The aim of this numerical experiment is to find the biaxial strain in the (11-20) plane at which the density of CaSnSe2 (R-3m) reaches 4.676 g/cm³, within 0.008 g/cm³, using SevenNet-l3i5 calculations in SevenNet 0.13.0. Only the settings 0, +0.75, +1.5 and +2.25 % are admissible in the runs, which means that the search proceeds over these values alone.

Starting at +2.25 %, we obtain 4.577 g/cm³. As the current result is too low and stretching a crystal usually lowers its density, the search continues on the side this indicates, with +0.75 %. That run gives 4.657 g/cm³. The change moved the value toward the target without reaching it. The next run is therefore made further on, at 0 %, and yields 4.697 g/cm³. No available setting meets the tolerance. The target of 4.676 g/cm³ lies between the results for the neighbouring settings 0 % and +0.75 %, but neither comes close enough. The closer of the two is +0.75 %, with 4.657 g/cm³, and a straight line between the two results reaches the target at about +0.39 %.